Sought here is a crystal among 14 crystals that contain niobium with an effective electron mass of 0.705 mₑ, within 0.090 mₑ. Values come from r2SCAN+rVV10 in VASP 6.6.1, one candidate at a time. Listed below is the band gap for each candidate, taken from earlier calculations.

```
candidate      structure  band gap (eV)
KNbO3                R3m          2.608
NbBiC2               R3m          0.560
Li2TaNbO6             C2          4.059
NbGaC2            P6_3mc          0.370
Na2TaNbO6             R3          3.245
NbFeBi      half-Heusler          0.848
Na2TaNbO6             C2          4.321
NbPb2BiO6           Pmm2          1.572
NbFeP       half-Heusler          0.718
NbSn2BiO6             R3          2.024
Na2NbSbO6            R-3          3.201
Nb2O5                 Cm          2.981
NbTl3P2Cl2          Fmm2          1.094
LaNbPb2O6           Pmm2          2.067
```

For crystals that contain niobium, a larger band gap has mostly gone with a larger effective electron mass in earlier results. The choice is guided by that.

With LaNbPb2O6 as the starting point, the result is 0.402 mₑ. Too low. Turning to a larger band gap, the next candidate is KNbO3 (2.608 eV), which gives 0.707 mₑ. The search ends here, after two runs: this crystal meets the target, 0.705 mₑ.